The question is at which biaxial strain in the (001) plane the minimum direct gap of ZrHf2Si4SnO16 (Immm) reaches 3.094 eV. A tolerance of 0.020 eV is allowed. Calculations with r2SCAN+D3(BJ)-ATM in the unnamed plane-wave code answer it. We can run the calculation at -3.6, -2.4, -1.2 and 0 %, and at no other setting.

We start at 0 %. The result is 2.784 eV.

An extreme setting was tried first. The value there is too low. Only one direction is left open. Setting -1.2 % is run next. It yields 2.873 eV.

A linear estimate puts the target at about -4.2 %. The closest setting we can use is -3.6 %. This yields 3.084 eV.

The target of 3.094 eV is met within the tolerance. The search stops here.